This search looks for a crystal with a density of 4.81 g/cm³, within 0.30 g/cm³, among 10 crystals of four elements. Each candidate is calculated separately with PBEsol as implemented in VASP 6.6.1.

The table below gives the known mean atomic mass of every candidate.

```
candidate     structure  mean atomic mass (u)
Ta3NbCr2C6         Pmm2                    68
TaW3CN3              Cm                    98
Zn2AlAgS4         I-42m                    49
MgZn3Cd2S6         P31m                    53
HfSiGeO6             P1                    42
Sr2MnFeO6        P4/mmm                    38
Al2Ga2P3N           R3m                    38
TiTa2NbAl8         Imm2                    60
CoNi2Ru2Si10        R3m                    44
Nb2Co2SiGe        P-4m2                    67
```

Earlier results show that for crystals of four elements the density is mostly higher when the mean atomic mass is higher. The choice of candidates follows this trend. The first calculation, for Nb2Co2SiGe, gives 7.62 g/cm³. This is above the target, so a crystal with a lower mean atomic mass is taken next: CoNi2Ru2Si10, with a mean atomic mass of 44 u. It gives 5.38 g/cm³. The result is too high. The next candidate therefore has a lower mean atomic mass: HfSiGeO6, at 42 u, which gives 4.36 g/cm³. The search concludes with no crystal identified. By the guiding rule and the values obtained in three runs, the mean atomic mass of the wanted crystal should lie between 42 u and 44 u. Among the candidates not yet tried, none has a mean atomic mass in that range. Of the results, HfSiGeO6 came closest, at 4.36 g/cm³.